### Finding a target band gap among crystals that contain phosphorus

Calculations with GFN1-xTB in tblite, one candidate at a time, should find which of 11 crystals that contain phosphorus has a band gap of 0.924 eV within 0.080 eV.

We know the volume per atom of each candidate from earlier calculations, and the table shows these values.

| candidate | volume per atom (Å³) |
|---|---|
| AlB5P3N3 (P3m1) | 9.76 |
| AlB3As2P2 (Cm) | 14.59 |
| InB5P6 (P-62m) | 17.33 |
| B2PN (Pmn2_1) | 8.81 |
| B4P3N (Pmm2) | 10.32 |
| B8PN7 (Pm) | 6.63 |
| B6As2PN3 (P31m) | 9.49 |
| B4AsP3 (Amm2) | 12.25 |
| BP (Fmm2) | 16.05 |
| B2PN (Pm) | 12.30 |
| AlB4P2N3 (Cm) | 12.85 |

Among crystals that contain phosphorus, a larger volume per atom mostly goes with a smaller band gap, as earlier results show. The search uses this to choose its candidates.

For B2PN (Pmn2_1), the first candidate, the calculated band gap is 1.959 eV. The result lies above the target. We therefore turn to B4AsP3, whose volume per atom of 12.25 Å³ is larger, and obtain 1.828 eV. Since the value is too high, we choose AlB3As2P2, with a larger volume per atom of 14.59 Å³. The calculation gives 0.621 eV. A linear estimate from the last two results points to a volume per atom near 14.00 Å³. The closest remaining candidate is AlB4P2N3 (12.85 Å³), which yields 0.920 eV. That matches the target of 0.924 eV, and the search stops after four runs.